This section looks for one among 11 films with (100) faces with a work function of 3.516 eV, within 0.070 eV. Candidates are calculated one at a time with PBE in SIESTA. Below, the mean nearest-neighbour distance of each candidate is given. All values stem from earlier calculations.

| candidate | crystal structure | film | mean nearest-neighbour distance (Å) |
|---|---|---|---|
| CoCu2(100) | I4/mmm | 6.1 Å | 2.420 |
| NiGe(100) | Pnma | 8.0 Å | 2.394 |
| Ag3Sn(100) | – | 7 Å, Ag at the surface | 2.933 |
| LaNi2Si2(100) | – | 8 Å, La at the surface | 2.435 |
| SrCu2O3(100) | Cmmm | 6.0 Å | 2.039 |
| TiTaMo3(100) | – | 13 Å, Ta at the surface | 2.672 |
| HfNi2Si2(100) | I4/mmm | 7.4 Å | 2.366 |
| HfCo2Si2(100) | I4/mmm | 5.5 Å | 2.339 |
| IrWO4(100) | P-42_1m | 6.9 Å | 1.909 |
| Rb2PtS2(100) | Immm | 7.4 Å | 2.649 |
| Ni2PI(100) | Pmn2_1 | 5.2 Å | 2.287 |

For films with (100) faces, a larger mean nearest-neighbour distance mostly goes with a smaller work function. The search uses this as a guide. The search starts with IrWO4(100). It gives 5.144 eV. The result is too high. The next candidate is LaNi2Si2(100), with a larger mean nearest-neighbour distance of 2.435 Å. It gives 3.480 eV. That matches the target. No further crystal needs to be checked.